Calculations with PBEsol, run in ABINIT 10.8.3, are used here to find the pressure that brings the band gap of Sr2ZrTiO6 (P4/mmm) to 2.35 eV within 0.01 eV. Structural relaxation was done beforehand, with PBE. The search is confined to 0, 5, 10 and 15 GPa, as these are the only settings at which runs can be made.

The first run, at 0 GPa, gives 2.28 eV.

A shortfall at the very edge of the range tells us where not to look. The search therefore continues on the one remaining side with 5 GPa, which returns 2.35 eV.

Close enough: the search is complete.